# Biaxial strain in the (010) plane needed for the target in-plane stress of Al2NiPt (P2_1)

Goal: the biaxial strain in the (010) plane at which the in-plane stress of Al2NiPt (P2_1) reaches -4.501 GPa, within 0.500 GPa. Calculations with MACE-MPA-0 in MACE 0.3.16 answer this. Runs are possible only at -1.6, -0.8, +0.8 and +1.6 %.

The first run, at +1.6 %, gives 4.252 GPa. It is known that more stretching needs more tensile stress. With the value too high, the next setting is -0.8 %, and it gives -2.340 GPa. A straight line through the last two runs reaches the target at about -1.59 %. The nearest available setting, -1.6 %, gives -4.820 GPa. The result meets the target of -4.501 GPa within tolerance, and the search is complete.